The goal is the strain along [110] under uniaxial stress that brings the uniaxial stress of GePb4C3 (P-43m) to 1.30 GPa, within 0.10 GPa. We calculate with PET-MAD-S 1.6 in UPET 0.3.1. The data set contains runs at -1.5, -0.75, +0.75 and +1.5 % only.

A first run at -1.5 % returns -1.35 GPa. So far the result is too low. Because more stretching needs more tensile stress, the next run uses +0.75 % and obtains 0.65 GPa. A straight line through the two latest runs hits the target at roughly +1.48 %. At +1.5 %, the nearest available setting, the result is 1.26 GPa. The target, 1.30 GPa, is reached within the tolerance, and the search stops.